This search goes through 10 crystals of space group P4/mmm that contain oxygen to find an effective hole mass of 1.90 mₑ, within 0.05 mₑ. We calculate the effective hole mass with mBJ in VASP 6.6.1 for one crystal at a time. Before these calculations, the crystal structures were relaxed with r2SCAN. For each candidate, the minimum direct gap is already known from earlier calculations:

```
candidate	minimum direct gap (eV)
BaHf2PbO6	4.744
BaHfAl2O6	3.881
BaSr2Hf3O9	5.550
ZrTiPb2O6	2.413
Sr2NbAlO6	1.883
Ba2ZrSnO6	3.995
Sr3HfSn2O9	4.102
NbInPb2O6	2.265
CaTi2PbO6	2.322
Ti2SnPbO6	1.508
```

To choose among the candidates, the search uses what earlier results show for crystals of space group P4/mmm that contain oxygen, namely that a larger minimum direct gap mostly comes with a larger effective hole mass.

The first candidate, Ba2ZrSnO6, gives 1.77 mₑ. This is too low, so the next candidate has a larger minimum direct gap: Sr3HfSn2O9, with 4.102 eV. It gives 1.91 mₑ. The crystal thus fulfils the condition, and the search ends after two runs.